Find the pressure that brings the mean nearest-neighbour distance of YAlO3 (R-3) to 1.9560 Å within 0.0010 Å. Calculations use PBEsol in GPAW 26.7.0. Restrict the search to 0, 2, 4 and 8 GPa, since these are the only settings at which runs can be carried out.

Run 1 at 0 GPa: 1.9707 Å. The value so far is too high. Since pressure usually brings the atoms closer together, the next setting to try is 2 GPa, which gives 1.9632 Å. Linearly, the target would lie at about 3.9 GPa. The closest setting available is 4 GPa. It gives 1.9563 Å. That lies within the tolerance, and the search is complete after three runs.